### Hunting through crystals that contain lead for a target effective electron mass

My aim was a crystal with an effective electron mass of 0.15 mₑ, within 0.02 mₑ, chosen from 11 crystals that contain lead. I calculated each candidate's effective electron mass in turn with rev-vdW-DF2 in Quantum ESPRESSO 7.5.

Here is the band gap of each candidate, as found in earlier calculations.

```
candidate	structure	band gap (eV)
SnPb5O8	P-1	2.34
SnPbCl4	P2/m	2.17
SnPbI4	P2/m	1.89
GePbS2	Pmc2_1	1.08
Pb3SO6	Cmcm	2.63
SnPbI2Br2	Pm	1.70
SrPbPI	R3m	1.55
GePbO2	Pc	1.59
MgPb3O4	I4mm	2.15
Pb4TeSe2S	Cm	0.60
SnPbBr4	C2/m	2.03
```

In earlier results for crystals that contain lead, a larger band gap is mostly paired with a larger effective electron mass. I used that pattern to decide which candidate to try. The first candidate is SnPb5O8, and its effective electron mass comes out as 1.17 mₑ. Since the value is too high, I chose Pb4TeSe2S, with a band gap of 0.60 eV, which is smaller. The result is 0.16 mₑ. With this, the search is over: this crystal is the one I was after.